Question: what strain along [0001] under uniaxial stress gives GaAlAs2 (R3m) a uniaxial stress of -1.45 GPa, within 0.10 GPa? The runs below use GFN1-xTB as implemented in tblite. Runs are available at -1.5, -0.75, +0.75 and +1.5 % and at no other settings.

I start at +0.75 % and obtain 0.72 GPa. So far the result is too high. Because more stretching needs more tensile stress, the next run used -1.5 %. It gives -1.42 GPa. The value is close enough to -1.45 GPa, so I end the search after two runs.